Which of the crystals of space group I-4m2 has the band gap we want

The question is which of 10 crystals of space group I-4m2 reaches a band gap of 0.9 eV, give or take 0.1 eV. Each candidate gets its own PW91 calculation in GPAW. Before any of this, the crystal structures were relaxed using PBEsol. We already have the mean atomic mass for every candidate, listed below.

```
candidate  mean atomic mass (u)
Y2AsPSe8                   76.3
HfVCoSi2                   68.9
GaIn2P3                    65.4
Cd2HgSe2S                 102.6
ZrHfSi2O8                  37.8
TiCoNiSi2                  44.3
TaCoNiSi2                  70.9
MgZn2S3                    41.9
HfTiSi2O8                  34.2
GeBiSbSe4                 102.8
```

Looking at earlier results for crystals of space group I-4m2, we see that a higher mean atomic mass usually comes with a smaller band gap. That tells us where to look.

We start with ZrHfSi2O8, and its band gap comes out at 4.8 eV. The value being too high, the search turns to Cd2HgSe2S, which has a higher mean atomic mass (102.6 u). Its calculated value is 0.1 eV. Since the result is below the target, we pick Y2AsPSe8 with its lower mean atomic mass of 76.3 u. That gives 0.0 eV. So Y2AsPSe8 took us further from the target, even though mean atomic mass said otherwise. Mean atomic mass is only a rough guide, and the search continues. Since the result is below the target, we pick GaIn2P3 with its lower mean atomic mass of 65.4 u. That gives 0.9 eV. This one meets the target of 0.9 eV within the tolerance, which makes it the crystal we were after.